The target was a band gap of 1.21 eV for WMoSe4 (P-6m2), with a tolerance of 0.01 eV, and the setting to find was the biaxial strain in the (0001) plane. All runs used HSE06 in PySCF. The structures were not relaxed in these runs, as that had already been done with PBE+D3(BJ). The calculations could only be run at 0, +1.2, +2.4 and +3.6 %.

The first run, at +2.4 %, gave 1.08 eV. The value was below the target, but a single run gave no direction, so I tried 0 % as well. That gave 1.23 eV. The results at 0 % and +2.4 % bracketed the target, so I ran +1.2 % next, between them, and got 1.21 eV. The result was within the tolerance, which ended the search after three runs.